Among 12 crystals that contain calcium, the search looks for a transverse speed of sound of 3.03 km/s, allowing 0.10 km/s. Each candidate is calculated separately with PBEsol in VASP. The table lists the mean nearest-neighbour distance of every candidate, taken from earlier calculations.

```
candidate     structure  mean nearest-neighbour distance (Å)
CaF2               Pnma                                2.303
Ca2PBr             R-3m                                2.892
CaGa               Cmcm                                2.886
Ca3Pb        Cu3Au type                                3.532
SrCa3        Cu3Au type                                3.939
SrCaTi2O6        P4/mmm                                2.094
CaLa             P4/mmm                                3.624
CaMgInAgSe4         I-4                                2.609
Ca2TiMnO6         Fm-3m                                2.025
CaGe               Cmcm                                2.823
CaAuSb         P6_3/mmc                                2.895
CaPbS2           P4/mmm                                2.891
```

Previous results on crystals that contain calcium indicate that the transverse speed of sound is mostly lower when the mean nearest-neighbour distance is larger. This trend directs the search. The first candidate is Ca2TiMnO6. Its transverse speed of sound comes out as 5.09 km/s. Above target, so the next candidate is CaAuSb, with a larger mean nearest-neighbour distance of 2.895 Å. It gives 1.89 km/s. The last two results define a straight line that reaches the target at a mean nearest-neighbour distance of about 2.585 Å. The next candidate, CaMgInAgSe4 (2.609 Å), gives 1.40 km/s. The result for CaMgInAgSe4 runs against the expected trend. The mean nearest-neighbour distance does not fully determine the outcome. Further candidates follow. Since the value is below the target, the search moves to a smaller mean nearest-neighbour distance. SrCaTi2O6, at 2.094 Å, yields 4.95 km/s. By a linear estimate, the target corresponds to a mean nearest-neighbour distance of about 2.373 Å. Among the remaining crystals, CaF2 at 2.303 Å is closest. It gives 3.04 km/s. This matches 3.03 km/s within the tolerance. The search ends here.